We have 11 crystals of space group Pmm2 and want the one whose longitudinal speed of sound is 5.74 km/s, within 0.10 km/s. Each candidate gets its own PET-MAD-S 1.6 calculation in UPET 0.3.1, one after another. Each candidate's mean nearest-neighbour distance is already known from earlier calculations, and the table below lists them:

| candidate | mean nearest-neighbour distance (Å) |
|---|---|
| BaNaLi4Si2 | 2.7682 |
| InSbAsP | 2.6412 |
| TiWSi2 | 2.6094 |
| Al2Ga2BiSb3 | 2.6799 |
| AlGaBiSb | 2.6984 |
| TiWC2 | 2.1774 |
| In4B4As3P5 | 2.2045 |
| PtIrW2 | 2.7383 |
| HfNbN2 | 2.2567 |
| HfTi2VN4 | 2.1238 |
| TiWGe2 | 2.6568 |

Earlier results for crystals of space group Pmm2 show that a larger mean nearest-neighbour distance mostly goes with a lower longitudinal speed of sound, and we use that to pick the next candidate.

Our first pick is Al2Ga2BiSb3. It comes out at 3.96 km/s. We're below the target, so we pick In4B4As3P5, whose mean nearest-neighbour distance of 2.2045 Å is smaller. That gives 5.72 km/s. This is the one we wanted, and the search ends after two runs.